Which of 12 crystals of three elements has an effective electron mass of 0.370 mₑ, within 0.010 mₑ? We calculate the effective electron mass one candidate at a time with PBEsol in Quantum ESPRESSO.

From earlier calculations we already know the minimum direct gap of every candidate. The table collects these values.

```
candidate     structure  minimum direct gap (eV)
TaRuAs     half-Heusler                      1.0
Ga2InN3              R3                      0.8
MnAl2O4          spinel                      2.3
ZrSi5N8              Pm                      2.7
MgHgS2              R3m                      0.7
SrCa2N2           P-3m1                      1.8
Hg2IBr             I4mm                      2.2
Ga5As4P              Cm                      0.7
Ga5As3P2             Cm                      0.9
Sc5InN6            P2/m                      0.5
Li3GaN2        I4_1/amd                      1.7
NaLiS            P4/nmm                      3.1
```

We let earlier results guide the choice: for crystals of three elements, the effective electron mass is mostly larger where the minimum direct gap is larger.

A first calculation for Ga5As3P2 yields 0.058 mₑ.

We need a larger minimum direct gap and take SrCa2N2, with 1.8 eV. It returns 0.262 mₑ.

Fitting a straight line to the last two results places the target at a minimum direct gap of about 2.3 eV. MnAl2O4, at 2.3 eV, is the closest of those left, and its result is 0.371 mₑ.

That matches the target 0.370 mₑ within the tolerance, and the search stops at this crystal after three runs.